## Finding a crystal with a chosen Debye temperature among crystals of four elements

This section searches 13 crystals of four elements for one with a Debye temperature of 411 K. A deviation of 9 K is allowed. Each candidate is calculated separately with PBEsol in CP2K. The next table shows one value per candidate. It is the volume per atom, taken from earlier calculations.

| candidate | structure | volume per atom (Å³) |
|---|---|---|
| Ti2TaVSi4 | Pmmm | 14.181 |
| Ca3La3CdPb | R-3m | 32.546 |
| TaPbNO2 | P4/mmm | 13.254 |
| GaIn2AsP2 | P3m1 | 24.908 |
| Cu2GeSe2S | Imm2 | 20.618 |
| KLaHf2O6 | P4/mmm | 13.487 |
| Sr2TiIrO6 | I4/m | 12.006 |
| Zn2GeSnO6 | R3 | 10.914 |
| Si2GeSnO8 | Pmmm | 9.552 |
| NiPdSiGe | Pmm2 | 13.729 |
| Ca6SiGeN2 | Fm-3m | 21.851 |
| CaCdSn2O6 | R3 | 13.640 |
| K2SrC2O6 | R-3m | 15.095 |

We use a trend to guide the search. For crystals of four elements, earlier results link a larger volume per atom to a lower Debye temperature in most cases.

The first candidate is Si2GeSnO8. Its Debye temperature comes out as 771 K. This is too high. The next choice is GaIn2AsP2, which has a larger volume per atom of 24.908 Å³. Its result is 295 K. A linear estimate from the last two results gives a volume per atom of about 21.166 Å³. The closest remaining candidate is Cu2GeSe2S, at 20.618 Å³. Its result is 286 K. The rule of thumb did not work for Cu2GeSe2S. Its result moved away from the target. Clearly, the volume per atom is not the only factor. The search goes on. Since the value is too low, the search moves to a smaller volume per atom. The next candidate is K2SrC2O6, with 15.095 Å³. It gives 357 K. A straight line through the last two results puts the target at a volume per atom of about 10.894 Å³. Of the remaining candidates, Zn2GeSnO6 comes nearest, with 10.914 Å³. It gives 410 K. The result lies within the tolerance. This crystal is the answer, found after five runs.